At which pressure does ScVSbP (P6_3mc) have a density of 6.4 g/cm³? Tolerance 0.1 g/cm³. Runs use PET-MAD-S 1.6 in UPET. Settings are limited to 0, 5, 10, 15 and 20 GPa. Other values cannot be run.

Initial setting 0 GPa. Got 5.6 g/cm³.

So far the value is too low. We know that pressure raises the density. That points to 10 GPa, which gives 6.1 g/cm³.

A line through the last two points hits the target near 16.0 GPa. Closest option is 15 GPa. Got 6.2 g/cm³.

From a straight line through the last two results: about 25.0 GPa. Nearest setting, 20 GPa, gives 6.4 g/cm³.

The result is within the tolerance. The search is finished after four runs.

Table of runs, in order:

| pressure (GPa) | density (g/cm³) |
|---|---|
| 0 | 5.6 |
| 10 | 6.1 |
| 15 | 6.2 |
| 20 | 6.4 |